Finding the biaxial strain in the (0001) plane at which ScInCu2O4 (P-3m1) reaches a target minimum direct gap

Question: at which biaxial strain in the (0001) plane does the minimum direct gap of ScInCu2O4 (P-3m1) reach 3.00 eV, within 0.01 eV? Calculations with HSE06 in VASP 6.6.1 answer it. A prior relaxation with PBEsol supplies the structures used here. Runs are possible only at -1, 0, +1 and +2 %.

A run at 0 % opens the search with 3.11 eV. That is too high. One run does not show which way to go, so a second run follows at −1 %. It gives 3.16 eV. The linear estimate from the last two runs is about +2.2 %. We run at +2 %, the closest available setting, and get 3.00 eV. With this result inside the tolerance, the search ends. It takes three runs in all.

The following table gives every run, in the order it was made.

| strain (%) | minimum direct gap (eV) |
|---|---|
| 0 | 3.11 |
| −1 | 3.16 |
| 2 | 3.00 |